At which biaxial strain in the (010) plane does the strain normal to the plane of GaAl3N4 (Pm) come to 0.95 %, within 0.20 %? I settle this with PBEsol calculations in VASP 6.6.1. The set of settings I can compute is fixed to -2, -1, +1 and +2 %, and no other setting can be checked.

Run 1 is at +2 %. It gives -1.13 %. So far the value is too low. It is known that a crystal that is stretched in a plane usually gets thinner across it. I therefore choose +1 % as the next setting and obtain -0.60 %. Drawing a straight line through the last two runs puts the target at roughly -1.9 %. I take -2 %, the nearest available, and get 1.43 %. The linear estimate from the last two runs is about -1.3 %. The closest setting is -1 %. It gives 0.67 %. The search ends without a match. Neighbouring settings -2 % and -1 % bracket the target of 0.95 %, yet both results stay outside the tolerance. I record -1 % as the closest, with 0.67 %, and note that linear interpolation puts the target at about -1.4 %.

All runs described so far are summarized below in the order in which I carried them out.

| strain (%) | normal strain (%) |
|---|---|
| 2 | -1.13 |
| 1 | -0.60 |
| -2 | 1.43 |
| -1 | 0.67 |